### Crystals that contain platinum: identification of a crystal with a specified volume per atom

One candidate at a time, MACE-MPA-0 calculations in MACE 0.3.16 are used to find which of 12 crystals that contain platinum reaches a volume per atom of 13.16 Å³, to within 0.30 Å³. For every candidate the mean atomic mass is known beforehand. It is given below.

```
candidate            mean atomic mass (u)
Co2NiPt5Si8 (Cm)                    86.04
Sc4PdPt3Sb4 (P-43m)                113.21
ScPtSn2 (P4/mmm)                   119.36
CoPtSiGe (P2_1/m)                   88.68
Ni2PtIrSi4 (Pm)                     77.13
Ni3Pd2Pt3 (Pmmm)                   121.77
Ni3PtSi4 (P2_1)                     60.44
Pt4B (R-3m)                        158.23
NiPtSi2 (P4mm)                      77.49
Co2Pd5Pt (Pm)                      105.63
NiPt5Si5Ge (Pm)                    103.93
CoNi2Pt2Si4 (P3m1)                  75.42
```

The selection was guided by earlier results for crystals that contain platinum, according to which those with a higher mean atomic mass mostly have a larger volume per atom.

First run, Sc4PdPt3Sb4: volume per atom 21.59 Å³. The value exceeds the target. A lower mean atomic mass is chosen, that of Ni3PtSi4 (60.44 u), giving 12.97 Å³. With this result the search ends, since this crystal is the one being looked for.